# Search over shear strain between [110] and [001] for a given Fermi velocity of FeO (rock salt)

The question is which shear strain between [110] and [001] brings the Fermi velocity of FeO (rock salt) to 2.997 ×10⁵ m/s, with a tolerance of 0.005 ×10⁵ m/s. It is answered with PBE calculations in GPAW 26.7.0. Results can be obtained for 0, +1.12, +2.25 and +3.38 %, and for no setting in between or beyond.

Starting at +2.25 %, the result is 3.033 ×10⁵ m/s.

Too high so far. To find out which way to go, a second run is made at +1.12 %, with the result 3.068 ×10⁵ m/s.

The last two runs define a straight line that meets the target at about +3.4 %. Running at the nearest available setting, +3.38 %, gives 2.994 ×10⁵ m/s.

With this result the target of 2.997 ×10⁵ m/s is met within the tolerance, after three runs in total.